# Screening crystals that contain ruthenium for a wanted density of states near the Fermi level

Which of 9 crystals that contain ruthenium has a density of states near the Fermi level of 0.649 states/eV per atom, within 0.040 states/eV per atom? To answer this, candidates are calculated one after another with rVV10 in VASP. Earlier calculations provide the mean nearest-neighbour distance of each candidate, as listed below.

<table>
<tr><th>candidate</th><th>structure</th><th>mean nearest-neighbour distance (Å)</th></tr>
<tr><td>NbRu</td><td>CsCl type</td><td>2.7692</td></tr>
<tr><td>NbRu3</td><td>Cu3Au type</td><td>2.7771</td></tr>
<tr><td>NbRuS4</td><td>P-6m2</td><td>2.4537</td></tr>
<tr><td>BaCaAlRuO6</td><td>F-43m</td><td>2.1062</td></tr>
<tr><td>RuPBr</td><td>P-6m2</td><td>2.5735</td></tr>
<tr><td>BaCaRuBO6</td><td>F-43m</td><td>1.9882</td></tr>
<tr><td>Ni2RuSi6</td><td>P-3m1</td><td>2.3869</td></tr>
<tr><td>Al4Ni3Ru</td><td>P4/mmm</td><td>2.5296</td></tr>
<tr><td>RuSi2</td><td>fluorite</td><td>2.4821</td></tr>
</table>

Among crystals that contain ruthenium, a larger mean nearest-neighbour distance has mostly come with a higher density of states near the Fermi level in earlier results. The search used this to decide which candidate to try.

Al4Ni3Ru is calculated first, with a result of 0.374 states/eV per atom.

This is too low, so a crystal with a larger mean nearest-neighbour distance is next: NbRu, whose mean nearest-neighbour distance is 2.7692 Å. It gives 1.664 states/eV per atom.

The last two results give a linear estimate of about 2.5807 Å for the mean nearest-neighbour distance. Among the candidates left, RuPBr is closest with 2.5735 Å, and its result is 0.668 states/eV per atom.

This crystal is therefore the one the search was looking for.